The question was at which biaxial strain in the (0001) plane the density of states near the Fermi level of MoP (WC type) reached 0.373 states/eV per atom, within 0.006 states/eV per atom. We answered it with r2SCAN calculations in VASP. The available settings were 0, +1.2, +2.4 and +3.6 %. No others could be used.

A first run at +2.4 % came out at 0.442 states/eV per atom. The value lay above the target. One run could not tell us which way to move. At +3.6 %, we got 0.489 states/eV per atom. Fitting a straight line to the last two points gave about +0.6 %. At +1.2 %, the nearest available setting, the value was 0.404 states/eV per atom. From the last two runs, a straight line gave about +0.3 %. We took 0 %, the closest available. It gave 0.372 states/eV per atom. That met the tolerance. The search was over after four runs.